Finding the strain along [0001] under uniaxial stress that gives TaW2N3 (P-6m2) a chosen volume per atom

Using VASP with PBEsol, runs at several values of the strain along [0001] under uniaxial stress are made until the volume per atom of TaW2N3 (P-6m2) is within 0.007 Å³ of 10.243 Å³. Runs are available only at the following settings: -1, 0, +1 and +2 %.

At 0 %, the starting point, the result is 10.285 Å³.

Going to -1 % is the natural next step, because the value is too high and stretching a crystal usually gives it more volume. The run at -1 % gives 10.239 Å³. That is within the tolerance, so the search ends here.